### Reaching a set density in Hf3Ti2N5 (R-3m) by changing the biaxial strain in the (0001) plane

For Hf3Ti2N5 (R-3m), which biaxial strain in the (0001) plane brings the density to 11.193 g/cm³, within 0.010 g/cm³? We calculate it with PET-OMAD-S, using UPET. Only -2.25, -1.5, -0.75 and 0 % are possible settings for a run here.

At 0 % the result is 11.029 g/cm³.

We are too low at the moment. We know that stretching a crystal usually lowers its density. That points to -0.75 %, which gives 11.111 g/cm³.

From the last two runs, a straight line gives about -1.50 %. Closest available is -1.5 %, which gives 11.198 g/cm³.

That lands within the tolerance around the target 11.193 g/cm³, and we stop.